### Which of the crystals of space group R3m that contain oxygen has the wanted density

The task was to find a crystal with a density of 8.14 g/cm³, within 0.20 g/cm³, among 11 crystals of space group R3m that contain oxygen. Calculations used r2SCAN+rVV10 in VASP, one crystal after another.

The mean atomic mass did not need calculating. It was known for all candidates, as follows.

```
candidate	mean atomic mass (u)
AlInO3	37.96
ZnCdO2	52.45
BiFeO3	62.56
CaTiO3	27.19
MgTiO3	24.03
Zn3GeO4	41.60
CaZnO2	34.36
MnBiO3	62.38
PbTiO3	60.61
MgSO	24.12
SrTiO3	36.70
```

Earlier results for crystals of space group R3m that contain oxygen showed a pattern. Those with a higher mean atomic mass mostly had a higher density. This guided the choice.

The first candidate was CaZnO2. Its density came out as 3.93 g/cm³.

That was too low. So a crystal with a higher mean atomic mass came next: BiFeO3, with 62.56 u. It gave 8.21 g/cm³.

The crystal matched the target. We stopped here.